At which biaxial strain in the (11-20) plane does the density of Al2AsP (P3m1) reach 3.174 g/cm³, within 0.009 g/cm³? This is answered with GFN1-xTB calculations in tblite. Runs are available only at -2.4, -1.2, 0, +1.2 and +2.4 %.

First run, at 0 %: 3.094 g/cm³. Stretching a crystal usually lowers its density. With the value too low, the next run uses −1.2 % and gives 3.139 g/cm³.

From a straight line through the two latest results, the target is expected near −2.1 %. At −2.4 %, the nearest setting available, the result is 3.179 g/cm³. This is within tolerance. The search ends.